We look among 12 crystals that contain lanthanum for one whose volume per atom equals 25.3 Å³ to within 0.8 Å³. Each candidate in turn receives an r2SCAN calculation in VASP. Before any calculation, we have the mean atomic mass of every candidate, as follows.

```
candidate     structure  mean atomic mass (u)
LaZrAl8            C2/m                  44.6
NaLaSn2O6         I-42m                  49.5
CsLaSi2O6        P4/mmm                  42.4
LaScAl4           F-43m                  48.6
La2In8Co         P4/mmm                 114.1
La4Al3FeO12       Im-3m                  44.2
SrLaAuSi3          Amm2                  84.6
LaPb3        Cu3Au type                 190.1
KLaO2          P6_3/mmc                  52.5
KLaSn2O6          I-42m                  51.1
LaYSb2           P4/mmm                 117.8
La2YAl3O9        P4/mmm                  39.4
```

Earlier results for crystals that contain lanthanum show that those with a higher mean atomic mass mostly have a larger volume per atom. This guides the choice of candidates.

We begin with La2YAl3O9, which gives 10.6 Å³. Too low a value calls for a higher mean atomic mass. With 114.1 u, La2In8Co fits, and its calculation yields 24.8 Å³. With this crystal the search reaches its goal. It takes two runs in all.